The aim was to find, among 13 crystals of three elements, one whose minimum direct gap is 1.28 eV to within 0.20 eV. I used PBEsol in VASP 6.6.1 and calculated one candidate at a time. Values of the mean nearest-neighbour distance from earlier calculations are available for all candidates. They are listed here.

```
candidate,structure,mean nearest-neighbour distance (Å)
LiAlH4,P-43m,1.6645
Sc5InN6,P-6m2,2.1391
Ga2PN,Pmc2_1,2.0674
Ce2HfO6,I4/mmm,2.2631
AlGaO3,R3c,1.8852
HfRhP,half-Heusler,2.5502
Si3CO8,P3m1,1.5016
HfTi3O8,C222,1.9373
ScAl7N8,Cm,1.8983
MgZn3Se4,R3m,2.4543
Si6GeSn,R3m,2.4016
HfSi5N8,I-4,1.7582
BaPH,R3m,1.9088
```

I relied on a trend seen in earlier results for crystals of three elements: where the mean nearest-neighbour distance is larger, the minimum direct gap mostly falls.

I started with HfTi3O8, which gives 2.27 eV.

That is too high, so I turned next to a crystal with a larger mean nearest-neighbour distance: Sc5InN6, whose mean nearest-neighbour distance is 2.1391 Å. It gives 1.37 eV.

So this is the crystal that the search was meant to find, reached after two runs.